**Choosing among crystals that contain cadmium by their band gaps**

Problem: find a crystal among 8 crystals that contain cadmium with a band gap of 0.21 eV, within 0.04 eV. Method: calculate the band gap with PW91 in Quantum ESPRESSO 7.5, candidate by candidate. These calculations use structures that had already been relaxed with r2SCAN.

Each candidate's mean atomic mass is already available, as the table shows.

| candidate | mean atomic mass (u) |
|---|---|
| Cd6TeSe4S (Cm) | 96 |
| MgCdHg2Te4 (Pmm2) | 131 |
| Cd2SeS (P3m1) | 84 |
| RbKCd2F6 (Fm-3m) | 46 |
| Cd4P6ICl (C2) | 66 |
| Cd3Se2S (Cmc2_1) | 88 |
| Cd4Bi6ICl (C2) | 155 |
| Cd3TeSe2 (Cmc2_1) | 104 |

Earlier results for crystals that contain cadmium show that those with a higher mean atomic mass mostly have a smaller band gap. This guides the choice.

1. The search starts with Cd6TeSe4S, which gives 0.35 eV.
2. The result is above the target. We therefore turn to a crystal with a higher mean atomic mass, namely MgCdHg2Te4 (131 u), and obtain 0.23 eV.

Its value matches the target of 0.21 eV within the tolerance, and the search stops after two runs.